Goal: find the pressure at which the phonon-limited resistivity at 300 K of Pd (fcc) is 6.39 μΩ cm, give or take 0.10 μΩ cm. The calculations are done with PBEsol in the unnamed code. The available settings are 0, 5, 10, 15 and 20 GPa, and no others can be run.

The first run, at 0 GPa, gives 8.26 μΩ cm. The first run already used the setting at one end of the range, and the result came out too high. That leaves only the settings on one side, so the next run uses 5 GPa, which gives 7.48 μΩ cm. The last two runs, joined by a straight line, point to about 12.0 GPa. So we take 10 GPa, the closest available setting, which gives 6.87 μΩ cm. Drawing a straight line through the last two results puts the target near 13.9 GPa. We run the closest setting, 15 GPa, and get 6.36 μΩ cm. This falls inside the tolerance, so the search is finished.